Screening of sulfur-doped crystals for a target change in volume per atom

Sought: a crystal, out of 9 sulfur-doped crystals, whose change in volume per atom is within 0.200 % of 2.775 %. Method: PBE. Program: VASP 6.6.1. One candidate per run. The distance to the site's neighbours of each candidate, known from earlier calculations, is listed below.

```
candidate    crystal structure                     defect  mean distance to neighbours (Å)
GaB2P3                   I-4m2  S-doped, cell of 30 atoms                           2.0610
MoN                   P6_3/mmc  S-doped, cell of 32 atoms                           2.3194
HfN                  rock salt  S-doped, cell of 54 atoms                           2.4413
Cd5Te4Se                    Cm  S-doped, cell of 30 atoms                           2.6132
Zr2CN                   P4/mmm  S-doped, cell of 32 atoms                           2.5025
Li3P                  P6_3/mmc  S-doped, cell of 24 atoms                           2.6786
Ga3In3As2P4               P3m1  S-doped, cell of 36 atoms                           2.6303
Ga3SbAs2                  P3m1  S-doped, cell of 36 atoms                           2.5242
TaNb4CN4                 P-6m2  S-doped, cell of 40 atoms                           2.3611
```

Trend for sulfur-doped crystals from earlier results: larger distance to the site's neighbours, mostly smaller change in volume per atom. The search follows this trend.

The search begins with S-doped HfN, for which the calculated change in volume per atom is 1.744 %. Since the result falls short of the target, the search turns to S-doped MoN, whose distance to the site's neighbours is smaller, at 2.3194 Å. Its result is 2.849 %. This is within the tolerance of the target, so this crystal is the one sought.